The question here is which share of Zn replaced by Cd gives ZnSe (zinc blende) a mean nearest-neighbour distance of 2.490 Å, within 0.010 Å. We calculate the mean nearest-neighbour distance with LDA, using ABINIT. The calculations are possible at 0, 25, 50, 75 and 100 % and at no other setting.

At 100 %, our first run yields 2.603 Å.

I start at one end of the range, and the result is too high. This leaves settings on one side only. With 75 %, the value becomes 2.492 Å. The result falls within the tolerance, so no further run is needed.